The mean nearest-neighbour distance of BaMg2Sb2 (P-3m1) is to be brought to 2.9589 Å, within 0.0060 Å, by choice of the pressure. Runs at several settings are calculated with PBEsol in VASP 6.6.1. No settings other than 0, 1.5, 3 and 4.5 GPa are accessible for the runs.

The first run is made at 0 GPa, and 3.0081 Å is obtained. It is known that pressure usually brings the atoms closer together. With the current value too high, the search was therefore moved to 1.5 GPa, which gave 2.9748 Å.

Since the last step was in the right direction but too small, 4.5 GPa is calculated next, yielding 2.9209 Å. Linear estimation from the last two runs points to about 2.4 GPa, so 3 GPa is used as the nearest setting. This yields 2.9461 Å. Since no setting lies between 1.5 GPa and 3 GPa, and neither of their results is within the tolerance of the target, the search stops here. The target of 2.9589 Å is bracketed by the two results. The closest result is 2.9461 Å, at 3 GPa, and a straight-line estimate gives about 2.3 GPa for 2.9589 Å.